## Films that contain copper screened for a prescribed work function

A work function of 4.739 eV, within 0.030 eV, is the target of this search among 12 films that contain copper. For each candidate, the work function is obtained from a separate PBEsol calculation in GPAW. For each candidate, the mean nearest-neighbour distance obtained in earlier calculations is shown below.

| candidate | crystal structure | film | mean nearest-neighbour distance (Å) |
|---|---|---|---|
| Ni2Cu5(001) | C2/m | 14.9 Å | 2.46 |
| NiCu5(010) | C2/m | 11.3 Å | 2.47 |
| BaCu2SbAs(101) | – | 8 Å, Sb at the surface | 2.61 |
| AlCu3Sn(001) | – | 10 Å, Sn at the surface | 2.48 |
| TiCuRu2(110) | P4/mmm | 6.5 Å | 2.52 |
| HfCu(110) | CsCl type | 11.3 Å | 2.70 |
| Co2NiCu(100) | I4/mmm | 5.1 Å | 2.42 |
| Al2CuAu(100) | P2_1/m | 12.4 Å | 2.50 |
| CuAuSn2(10-10) | P-3m1 | 3.7 Å | 2.61 |
| MgCuSn(110) | half-Heusler | 10.9 Å | 2.63 |
| AlCu(11-20) | R-3m | 5.5 Å | 2.48 |
| CuO(101) | P4_2/mmc | 10.1 Å | 1.88 |

The choice of candidates is guided by earlier results for films that contain copper, in which a larger mean nearest-neighbour distance mostly goes with a smaller work function.

As the first candidate, NiCu5(010) is calculated, and its work function comes out as 4.612 eV. This result is below the target, so a crystal with a smaller mean nearest-neighbour distance is taken next: Co2NiCu(100), whose mean nearest-neighbour distance is 2.42 Å. It gives 4.840 eV. Drawing a straight line through the last two points, the target should sit near a mean nearest-neighbour distance of 2.44 Å. Ni2Cu5(001) is nearest among those left, with 2.46 Å, and comes out at 4.780 eV. The search was ended at this stage. According to the guiding rule and the values computed so far, a mean nearest-neighbour distance between 2.46 Å and 2.47 Å would be required. None of the untried candidates has a mean nearest-neighbour distance in that range. The closest value, 4.780 eV, was obtained for Ni2Cu5(001).